Among 13 crystals that contain tantalum, an effective hole mass of 1.93 mₑ (tolerance 0.08 mₑ) is sought. Each candidate is calculated in turn with LDA using VASP 6.6.1.

Earlier calculations give the minimum direct gap of each candidate:

| candidate | minimum direct gap (eV) |
|---|---|
| ScTaO4 (P-4m2) | 2.9 |
| YScTa2O8 (P2) | 4.2 |
| LiTaO2 (P6_3/mmc) | 1.9 |
| LaYTa2O8 (P2) | 4.1 |
| Ta3N5 (Imm2) | 1.3 |
| Na2TaNbO6 (Amm2) | 3.7 |
| Ta2VSbO10 (Pm) | 1.3 |
| Li7TaO6 (R3) | 4.7 |
| Ba2TaSbO6 (Fm-3m) | 1.5 |
| LuTaO4 (Pc) | 3.6 |
| ScTaSi2O8 (I-4m2) | 4.0 |
| LuTaO4 (Cmc2_1) | 3.7 |
| TaNbGa2O8 (I-4m2) | 3.3 |

Among crystals that contain tantalum, a larger minimum direct gap mostly goes with a larger effective hole mass, according to earlier results. The search uses this.

Starting with TaNbGa2O8 gives an effective hole mass of 0.94 mₑ. This is too low, so the next candidate has a larger minimum direct gap: YScTa2O8, with 4.2 eV. It gives 1.96 mₑ. This is the crystal sought, and the search ends.